Screening crystals of space group P3m1 for a target minimum optical phonon frequency

Aim: among 9 crystals of space group P3m1, find one with a minimum optical phonon frequency of 125.82 cm⁻¹, within 4.00 cm⁻¹. Candidates are calculated one by one with PET-MAD-S 1.6 in UPET 0.3.1. Earlier calculations give the following volume per atom for the candidates.

| candidate | volume per atom (Å³) |
|---|---|
| HfMoSi | 17.7 |
| Ga8Sb3As2P3 | 24.0 |
| ScGaIn2N4 | 14.2 |
| AlGa3In2Sb6 | 31.0 |
| AlCu2Ag | 13.6 |
| TaMo2CN2 | 10.5 |
| AlGaIn2Sb4 | 32.1 |
| Nb2Mo2P3C | 14.0 |
| ZrHfCN | 12.4 |

Guide for the search: in crystals of space group P3m1, earlier results pair a larger volume per atom mostly with a lower minimum optical phonon frequency.

First run on AlGaIn2Sb4: 31.62 cm⁻¹.

A smaller volume per atom should raise the result. Candidate HfMoSi (17.7 Å³) gives 123.03 cm⁻¹.

This crystal meets the target within tolerance, found after two runs. End of search.